At which pressure does the volume per atom of K5NaSe3 (P-62m) reach 27.7 Å³, to within 0.5 Å³? Calculations with PBE in GPAW 26.7.0 answer the question. The available runs cover 0, 1.5, 3 and 6 GPa and nothing in between.

The first run, at 0 GPa, gives 37.3 Å³.
It is known that pressure lowers the volume per atom. With the current value too high, the search moves to 3 GPa and obtains 30.9 Å³.
The last step was in the right direction but too small. Pushing on to 6 GPa gives 27.7 Å³.
With the target reached within the tolerance, no further runs are needed. In total the search took three runs.

All of the runs discussed above are gathered here in the order they were performed.

```
pressure (GPa),volume per atom (Å³)
0,37.3
3,30.9
6,27.7
```